We want to find the strain along [110] under uniaxial stress at which Li3AgBrCl3 (I4mm) has a band gap of 2.46 eV, to within 0.01 eV. The calculations are done with PBE in the unnamed plane-wave code. In this protocol, the allowed settings are fixed to -2, -1, 0, +1 and +2 %. Intermediate settings cannot be run.

The first run, at 0 %, gives 2.35 eV. That is too low. With one run we cannot tell which way to go, so a second run is made at +1 %. It gives 2.29 eV. A straight line through the two latest points gives about -1.8 %. We run the nearest available setting, -2 %, and get 2.46 eV. The search ends at -2 %: the value 2.46 eV meets the target of 2.46 eV, after three runs.